I want to find the strain along [110] under uniaxial stress at which Si (diamond) has a uniaxial stress of 2.1 GPa, within 0.4 GPa. For this, I run LDA calculations in SIESTA. My calculations are restricted to the settings -2.4, -1.2, +1.2 and +2.4 %, so I cannot evaluate any value in between.

I begin with a run at -1.2 % and obtain -2.0 GPa.

The last run left the value too low. Given that more stretching needs more tensile stress, the next setting should be +1.2 %. With it I get 1.9 GPa.

This meets the target of 2.1 GPa: at +1.2 %, the value is 1.9 GPa. The search took two runs.